Problem: which of 10 crystals of four elements has a minimum direct gap of 3.6 eV, within 0.1 eV? The minimum direct gap is calculated for one candidate at a time with LDA in VASP 6.6.1. All geometries come from an earlier relaxation with r2SCAN. The table gives the known mean atomic mass of the candidates.

```json
[
  {"candidate": "Mg2Zn2CdO5", "structure": "Imm2", "mean atomic mass (u)": 37.18},
  {"candidate": "BeCd4Te3Se2", "structure": "Cm", "mean atomic mass (u)": 99.94},
  {"candidate": "Sr2TiSnO6", "structure": "I4/m", "mean atomic mass (u)": 43.78},
  {"candidate": "MgTi2PbO6", "structure": "Pmm2", "mean atomic mass (u)": 42.32},
  {"candidate": "Sr2Sb2S3O2", "structure": "C2/m", "mean atomic mass (u)": 60.77},
  {"candidate": "SrTiGa2O6", "structure": "R32", "mean atomic mass (u)": 37.09},
  {"candidate": "Li2La2Si3O10", "structure": "I4/mmm", "mean atomic mass (u)": 31.53},
  {"candidate": "NbVBi2O8", "structure": "I-4m2", "mean atomic mass (u)": 57.48},
  {"candidate": "BaCaZr2O6", "structure": "I-42m", "mean atomic mass (u)": 45.59},
  {"candidate": "AlGa3As3P", "structure": "Pmm2", "mean atomic mass (u)": 61.49}
]
```

For crystals of four elements, a higher mean atomic mass mostly goes with a smaller minimum direct gap, as earlier results show. We use this to choose.

1. We begin with NbVBi2O8 and obtain 2.6 eV.
2. Too low, then. Next is Sr2TiSnO6, whose mean atomic mass of 43.78 u is lower, and it yields 3.0 eV.
3. To bring the value up, the next candidate has a lower mean atomic mass: Li2La2Si3O10 (31.53 u). It returns 3.7 eV.

Here we have found the crystal in question, and no further run is needed.